**Search among crystals that contain tungsten for a target bulk modulus**

A bulk modulus of 38.4 GPa, to within 0.9 GPa, is the aim of a search among 8 crystals that contain tungsten. Candidates are calculated one at a time with MACE-MPA-0+D3(BJ) in MACE.

Values of the formation energy, obtained in earlier calculations, are given for each candidate in the following table.

| candidate | structure | formation energy (eV/atom) |
|---|---|---|
| W2MoSe2S4 | Cm | −0.84 |
| WMo2Se6 | Cm | −0.66 |
| W3MoTeSe3S4 | Pm | −0.70 |
| WMo2Se3S3 | Cm | −0.82 |
| W2MoSe3S3 | Cm | −0.79 |
| W3Se5S | Cm | −0.65 |
| WMoTe4 | Cm | −0.18 |
| WMoTe4 | P-6m2 | −0.18 |

The choice is guided by earlier results for crystals that contain tungsten, in which those with a higher formation energy mostly have a lower bulk modulus. A bulk modulus of 70.7 GPa is obtained for the first candidate, WMo2Se3S3. Since the target has been exceeded, WMoTe4 (Cm) is chosen for its higher formation energy of −0.18 eV/atom, and it gives 38.9 GPa. The crystal sought is thus found after two runs.